Task: find the thickness of a film with (11-20) faces at which the ionisation energy of CdHClO (P6_3mc) reaches 7.39 eV, within 0.03 eV. Calculations use LDA in CP2K 2026.2. The crystal structures were relaxed beforehand with r2SCAN. Runs are possible at 3.7, 5.5, 7.3 and 9.1 Å only.

Run 1 at 5.5 Å gives 7.52 eV. The value is above target. To find the direction, we run at 7.3 Å. Result: 7.38 eV. That meets the target of 7.39 eV within the tolerance. No further runs are needed.